# Finding the pressure that gives Ag (fcc) the density I want

The aim is to locate the pressure for which the density of Ag (fcc) comes to 11.11 g/cm³ within 0.03 g/cm³, using LDA in the unnamed code. The calculations can only be done at -1, 0, 4.5 and 15 GPa, not at values in between.

Starting at 0 GPa, the calculation yields 11.18 g/cm³. The value so far is too high, and since pressure raises the density, the next setting to try is -1 GPa, which gives 11.10 g/cm³. That falls within the tolerance, so no further runs are needed.